Our question concerns ScN (rock salt): what share of Sc replaced by Y brings its lattice parameter a to 4.719 Å, give or take 0.020 Å? To find out, we run PET-MAD-S 1.6 calculations in UPET. You are limited to the settings 0, 25, 50, 75 and 100 %, and no runs can be made at values in between.

We begin with a run at 100 %, which gives 4.907 Å.

Since the first run already sat at an end of the range and came out too high, the search can only move the other way. 50 % gives 4.720 Å. This lies within the tolerance of the target, so the search ends here.